The question here is which of 9 crystals of space group Pmm2 has a band gap of 3.6 eV, within 0.1 eV. The band gap was calculated with HSE06 in VASP, for one candidate at a time. The crystal structures used here had been relaxed beforehand with rev-vdW-DF2.

The following table gives the known mean atomic mass of each candidate.

```
candidate  mean atomic mass (u)
W3MoSe8                   106.6
InPb2PO6                   65.6
Cr2BiIBr2                  99.9
CrAlCl2O2                  30.3
AlCoBi2O6                  60.0
TaInPb2O6                  80.6
WMo3S8                     60.7
WMo3Te8                   124.4
WMo3Se8                    92.0
```

Earlier results for crystals of space group Pmm2 show that those with a higher mean atomic mass mostly have a smaller band gap. We use this to guide the choice of candidates. The first candidate is AlCoBi2O6, whose band gap comes out as 2.3 eV. The value lies below the target. A crystal with a lower mean atomic mass is therefore next: CrAlCl2O2, whose mean atomic mass is 30.3 u. It gives 3.6 eV. This crystal therefore meets the requirement, and no further candidates need to be calculated.